Among 9 crystals of space group C222, we look for one with a transverse speed of sound of 2.961 km/s, within 0.030 km/s. The transverse speed of sound is calculated with MACE-MPA-0+D3(BJ) in MACE 0.3.16 for one candidate after another. We start from values of volume per atom that were already calculated for every candidate:

| candidate | volume per atom (Å³) |
|---|---|
| AlGa5Sb6 | 28.7 |
| AlGa5As6 | 22.8 |
| Zr2HfSiO8 | 12.9 |
| Zr2HfSnO8 | 14.4 |
| Zn3SeS2 | 18.7 |
| Al2Ga3InAs6 | 23.8 |
| AlGa3In2As6 | 24.8 |
| W2MoSi6 | 13.1 |
| Al2InAs3 | 24.5 |

A useful guide comes from earlier results for crystals of space group C222. Those with a larger volume per atom mostly have a lower transverse speed of sound, so we pick candidates with this in mind.

The search opens with Zn3SeS2. Its transverse speed of sound is 2.603 km/s.

The value lies below the target. Moving to a smaller volume per atom, we calculate Zr2HfSnO8, whose volume per atom is 14.4 Å³, and get 2.339 km/s.

For Zr2HfSnO8, the result went the wrong way despite the rule of thumb. Clearly the volume per atom does not decide everything, and the search goes on. We fall short of the target, so the next candidate is Zr2HfSiO8, with a smaller volume per atom of 12.9 Å³. Its result is 2.954 km/s.

This value is within the tolerance, so this crystal is the one we wanted.